At which pressure does the volume per atom of Zr3NbO8 (P-4m2) reach 10.802 Å³, within 0.010 Å³? Calculations with PBEsol in Quantum ESPRESSO answer this. For this question the available settings are 0, 1.5, 3 and 4.5 GPa, and the answer must be drawn from among them.

We begin at 0 GPa and obtain 10.887 Å³. It helps here to recall that pressure lowers the volume per atom. The value obtained so far is too high, so the next run uses 1.5 GPa, on the side this indicates, and yields 10.804 Å³. The target of 10.802 Å³ is thus met within the tolerance, and the search ends.